## InAs (wurtzite): finding the thickness of a film with (10-10) faces that gives the wanted electron affinity

The electron affinity of InAs (wurtzite) should come to 3.35 eV (tolerance 0.04 eV). The thickness of a film with (10-10) faces is varied, and each setting is calculated with RPBE in GPAW. Before these calculations, all structures had been relaxed using PBE. Calculations are limited to 3.8, 7.6, 11.3 and 15.1 Å.

At 15.1 Å the result is 4.21 eV. With the first run at the end of the range and the result too high, the search can only go one way. 7.6 Å comes next and gives 3.81 eV. Continuing past the last setting, 3.8 Å is tried and yields 3.37 eV. Target reached, and the search ends after three runs.